Target for this search: a band gap of 2.384 eV for SiGe5N8 (Pm), within 0.006 eV, set by choosing the strain along [001] under uniaxial stress. The runs are done with PBEsol in the unnamed code. We can run the calculations at -0.75, 0, +0.75 and +1.5 %, and at no other settings.

The first run, at +0.75 %, gives 2.429 eV.

Next comes +1.5 %, because the value is too high and one run alone does not tell which way to go. This gives 2.380 eV.

That is close enough to 2.384 eV, and the search stops after two runs.